The question here is which share of Si replaced by Ge brings the bulk modulus of Pt2Si (I4/mmm) to 183.7 GPa within 1.0 GPa, and we address it with PBE in the unnamed plane-wave code. Because the runs could be performed only at 0, 25, 50, 75 and 100 %, the search for the wanted value is restricted to these settings.

A first calculation at 25 % gives 198.0 GPa. The result lies above the target, and with only one run the direction is unknown, so a second run follows at 0 %, giving 205.2 GPa.

The straight line through the two latest points crosses the target at about 75 %, and the nearest available setting, 75 %, yields 183.8 GPa. The result falls within the tolerance, which ends the search after three runs.